Tuning the in-plane stress of ScAlInN3 (P3m1) by biaxial strain in the (0001) plane

We ask at which biaxial strain in the (0001) plane the in-plane stress of ScAlInN3 (P3m1) reaches 4.47 GPa, within 0.50 GPa, and answer with PBEsol calculations in VASP. Runs are available at -1, -0.5, +0.5 and +1 % and at no other setting.

We start at +0.5 % and obtain 2.42 GPa. It is known that more stretching needs more tensile stress. As the present result is too low, the search continues with +1 % and finds 4.74 GPa. This is within the tolerance, so the search ends.